The aim was to find, among 12 crystals of space group R3, a crystal whose band gap is 4.766 eV to within 0.100 eV. Each candidate was calculated separately using G0W0@PBE in VASP. Structural relaxation was carried out separately, with PBE, prior to these calculations. Below, the candidates are listed with their mean atomic mass, known in advance.

| candidate | mean atomic mass (u) |
|---|---|
| AlGaIn2S6 | 52 |
| LaGa2BiO6 | 58 |
| MgCdSn2O6 | 47 |
| ScGaIn2O6 | 44 |
| Li2TaNbSe6 | 76 |
| YGa2BiO6 | 53 |
| MgZnSiGeO6 | 29 |
| ScGa2BiO6 | 49 |
| Li2PbTeO6 | 44 |
| Ag3SI | 97 |
| NaLiTaNbO6 | 40 |
| Na2TaNbO6 | 42 |

For crystals of space group R3, previous results indicate that the mean atomic mass and the band gap tend to move in opposite directions: where the mean atomic mass is higher, the band gap is mostly smaller. This informs the order of candidates.

For the first candidate, Li2PbTeO6, the band gap comes out as 1.920 eV. That is too low, so the next candidate should have a lower mean atomic mass: NaLiTaNbO6, at 40 u. It gave 4.703 eV. This crystal is accordingly the one that was being looked for, and no further candidates need to be examined.